The pressure required for the volume per atom of BiSe (rock salt) to reach 27.5 Å³, within a tolerance of 0.1 Å³, is located by a series of PBE+D4 runs in VASP. The search was confined to the discrete settings 0, 1, 2 and 3 GPa.

At 0 GPa, a value of 28.0 Å³ is obtained. 2 GPa was tried next, because the value so far was too high and pressure lowers the volume per atom. It gave 27.2 Å³. Linear estimation based on the last two runs gives a setting of about 1.2 GPa. The run at 1 GPa, the closest available, results in 27.6 Å³. The target of 27.5 Å³ is thus met within the tolerance, and no further runs were required.